Calculations with PBEsol in Elk were used to find the pressure at which CdS (zinc blende) has a minimum direct gap of 1.06 eV, within 0.01 eV. No setting other than 0, 2, 4 and 8 GPa is accessible to the calculations.

The first run, at 0 GPa, gave 1.00 eV.

Starting at the limit of the range, the first run gave too low a value. The remaining settings all lie on one side of it. Of these, 2 GPa comes next. Its run gives 1.06 eV. This meets the tolerance. In total, the search required two runs.